**Dependence of the uniaxial stress of CaTi4S8 (R-3m) on the strain along [11-20] under uniaxial stress**

The question here is which strain along [11-20] under uniaxial stress gives CaTi4S8 (R-3m) a uniaxial stress of -1.211 GPa, within 0.200 GPa. It is answered by a series of PBE calculations in VASP. Calculations are available only at the settings -2, -1, +1 and +2 %.

At +1 %, the first calculation yields 1.119 GPa.

It is established that more stretching needs more tensile stress. Since the value so far is too high, the search moved to -1 %, where the calculation gave -1.177 GPa. Since this value is within the tolerance of the target value, no further runs are needed.